# The strain along [010] under uniaxial stress at which NiPdSn2 (Pmc2_1) reaches a target volume per atom

We ask at which strain along [010] under uniaxial stress the volume per atom of NiPdSn2 (Pmc2_1) reaches 17.88 Å³ within 0.02 Å³, and answer this with PBEsol calculations in VASP. We compute this quantity only at -3, -1.5, 0, +1.5 and +3 %.

We start at 0 % and obtain 17.69 Å³. The value so far is too low. Since stretching a crystal usually gives it more volume, the next run uses +1.5 %, which gives 17.78 Å³. From a linear estimate, the target lies at about +3.2 %. The nearest setting we can use is +3 %, and it yields 17.88 Å³. This run satisfies the tolerance and completes the search.

The table below lists all runs described above in the order in which we performed them.

```
strain (%)  volume per atom (Å³)
0                          17.69
1.5                        17.78
3                          17.88
```